The question here was which of the 15 crystals of two elements reaches an elastic constant C44 of 97.79 GPa to within 4.00 GPa. I used PET-OMAD-S in UPET and calculated the candidates one after the other. For each candidate, the volume per atom is known from earlier calculations, as shown in the following table.

```
candidate	volume per atom (Å³)
TiOs (CsCl type)	14.336
ScNi (CsCl type)	15.198
Ge3As4 (Fd-3m)	22.097
WS3 (ReO3 type)	24.978
SiSn (P-3m1)	26.462
HgS (wurtzite)	25.317
NbCu (P4/mmm)	14.509
ScRh (CsCl type)	16.127
Ca3Bi2 (P-3m1)	33.781
MoB (I4_1/amd)	10.162
ZnTe (zinc blende)	28.012
TaW (Fd-3m)	16.514
Si13Sn (R3)	20.844
Si9C (R3m)	17.988
InP (zinc blende)	25.416
```

Earlier results for crystals of two elements show that those with a larger volume per atom mostly have a lower elastic constant C44. I used this to guide my choice.

My first calculation was for TiOs, with a result of 112.90 GPa. This was too high, so I chose a crystal with a larger volume per atom next: TaW, whose volume per atom is 16.514 Å³. It gave 70.08 GPa. From a linear estimate based on the last two results, the target should lie near a volume per atom of 15.105 Å³. The closest remaining candidate was ScNi, at 15.198 Å³, which gave 54.33 GPa. With ScNi, the search moved away from the target instead of closer, so the volume per atom is not all that counts. I still went on with the search. Because the result was too low, I looked for a smaller volume per atom and chose NbCu at 14.509 Å³. I got 95.66 GPa. That meets the target of 97.79 GPa within the tolerance, so this is the crystal I wanted, found after four runs.